The task is to find the pressure that gives V2Ni (antifluorite) a density of states near the Fermi level of 1.873 states/eV per atom, to within 0.009 states/eV per atom. The runs use PBE in GPAW 26.7.0. Calculations are available only at the following settings: 0, 3, 6 and 12 GPa.

At 0 GPa, the result is 1.939 states/eV per atom.

Starting at an extreme setting gave a value above the target. The remaining candidates therefore all lie on one side, and 6 GPa is tried next. The result is 1.843 states/eV per atom.

The last two runs, joined by a straight line, point to about 4.1 GPa. The run at 3 GPa, the nearest setting, gives 1.889 states/eV per atom.

Between the neighbouring settings 3 GPa and 6 GPa the result passes the target value of 1.873 states/eV per atom, but neither lies within the tolerance. The best available setting is 3 GPa, which gives 1.889 states/eV per atom. Interpolating linearly puts the target at about 4.0 GPa.